### Adjusting share of Sb replaced by Bi to reach a target transverse speed of sound for ScSb (rock salt)

We sought the share of Sb replaced by Bi at which the transverse speed of sound of ScSb (rock salt) reaches 2.353 km/s, within 0.020 km/s, using PET-OMAD-S calculations in UPET 0.3.1. Runs are available at 0, 25, 50, 75 and 100 % and at no other settings.

A calculation at 100 % gives a value of 2.081 km/s. Since the first run was made at an extreme setting and the value obtained was too low, the remaining settings all lie on one side. Of these, 50 % is the next, and it gives 2.289 km/s. A straight line through the last two runs reaches the target at about 35 %. The nearest available setting is 25 %, which gives 2.392 km/s. No available setting meets the tolerance. The target, 2.353 km/s, lies between the results for the neighbouring settings 25 % and 50 %, of which 25 % comes closer, at 2.392 km/s. Interpolating linearly between them places the target at approximately 34 %.